**Target maximum zone-centre phonon frequency without LO shift across crystals of space group P-43m that contain tin**

Which of 9 crystals of space group P-43m that contain tin has a maximum zone-centre phonon frequency without LO shift of 205.5 cm⁻¹, within 10.0 cm⁻¹? The maximum zone-centre phonon frequency without LO shift is calculated with MACE-MPA-0 in MACE 0.3.16, one candidate at a time.

The table lists the volume per atom for each candidate, taken from earlier calculations.

```
candidate,volume per atom (Å³)
GeSn4C3,19.2
Zr3Ge4Sn,29.5
Ge4SnPb3,31.3
GeSn3Pb4,37.4
Si3Ge4Sn,23.2
Sn5C3,20.4
Si3SnC4,11.8
Ge7Sn,24.7
Cu4Sn4AsP3,21.5
```

In earlier results for crystals of space group P-43m that contain tin, those with a larger volume per atom mostly have a lower maximum zone-centre phonon frequency without LO shift. The choice of candidate follows this trend. The first run, on GeSn4C3, yields 492.8 cm⁻¹. The value exceeds the target, which points to a larger volume per atom. Zr3Ge4Sn, with 29.5 Å³, gives 178.7 cm⁻¹. A smaller volume per atom should raise the result, so Ge7Sn (24.7 Å³) follows and gives 251.8 cm⁻¹. After three runs, the search stops without a result. The results and the search rule place the wanted volume per atom between 24.7 Å³ and 29.5 Å³. None of the untried candidates lies in this interval. The nearest value came from Zr3Ge4Sn: 178.7 cm⁻¹.